Band gap of RbLaO2 (R-3m) as a function of pressure

The aim is to find the pressure at which RbLaO2 (R-3m) has a band gap of 3.345 eV to within 0.020 eV. Each run is an AM05 calculation in Quantum ESPRESSO. The accessible settings are limited to 0, 2.5, 5 and 7.5 GPa.

The first run, at 0 GPa, gives 3.469 eV. Too high a value from the first run, made at the outermost setting, leaves one side to search. Running 5 GPa next yields 3.299 eV. The last two runs, joined by a straight line, point to about 3.6 GPa. At 2.5 GPa, the nearest setting available, the result is 3.386 eV. No setting meets the target. Adjacent settings 2.5 GPa and 5 GPa give results on either side of 3.345 eV, neither within the tolerance. With 3.386 eV, 2.5 GPa is the closer of the two. A linear estimate between them places the target at about 3.7 GPa.